## Searching crystals of three elements for a given band gap

The aim is to find, among 13 crystals of three elements, a crystal whose band gap is 2.2 eV, to within 0.1 eV. Candidates are calculated one after the other using M11-L in VASP 6.6.1. All calculations start from structures that had already been relaxed with r2SCAN. Each candidate's mean atomic mass is already available, as listed here.

```
candidate          mean atomic mass (u)
Si2PN3 (P2_1)                        22
SiGe5N8 (R-3m)                       36
Al3NiCu2 (P-3m1)                     44
CdHgAs4 (F222)                      102
AlCuO2 (P6_3/mmc)                    31
NaZnP (P4/nmm)                       40
YBiO4 (C2/c)                         60
ZnSiAs2 (I-42d)                      61
ZrSiO4 (I4_1/amd)                    31
Ge2PN3 (P2_1)                        36
Al3NiRu2 (P-3m1)                     57
ZnCd2Te3 (Cmc2_1)                   112
IrWO4 (I4_1md)                       73
```

The choice here is guided by earlier results for crystals of three elements, where a higher mean atomic mass has mostly come with a smaller band gap. The first crystal calculated is NaZnP. Its band gap is 1.0 eV. That is too low, so the next candidate has a lower mean atomic mass: Si2PN3, with 22 u. It gives 2.5 eV. Too high. Moving to a higher mean atomic mass, the next choice is AlCuO2 (31 u), which yields 2.2 eV. That matches 2.2 eV within the tolerance, so this crystal is the one sought, found after three runs.